Here I determine, with MACE-MPA-0 calculations in MACE 0.3.16, the biaxial strain in the (0001) plane at which GaInAs2 (R3m) has a density of 5.318 g/cm³ within 0.010 g/cm³. I can give results for -2, -1, 0, +1 and +2 % only, since these are the settings at which runs are possible.

My first run is at 0 % and yields 5.174 g/cm³.

So far the result is too low, and stretching a crystal usually lowers its density. I therefore tried -1 % next and got 5.248 g/cm³.

Drawing a straight line through the last two results, I expect the target at about -1.9 %. At -2 %, the nearest setting, I get 5.324 g/cm³.

With this, the search is done. The result is within the tolerance, and it took three runs.